For GeS2 (I-42d), the strain along [001] under uniaxial stress is to be found at which the energy of the first bright exciton equals 3.283 eV within 0.004 eV. Runs are made with HSE06+BSE in VASP 6.6.1. The crystal structures were relaxed beforehand with HSE06. Calculations are available only at the settings -3, -1.5, 0, +1.5 and +3 %.

At 0 %, a value of 3.329 eV is obtained. The value is above the target, and the direction of change is not yet known, so +3 % is tried next. It gives 3.283 eV. The tolerance is met, and no further runs are needed. In all, two runs were made.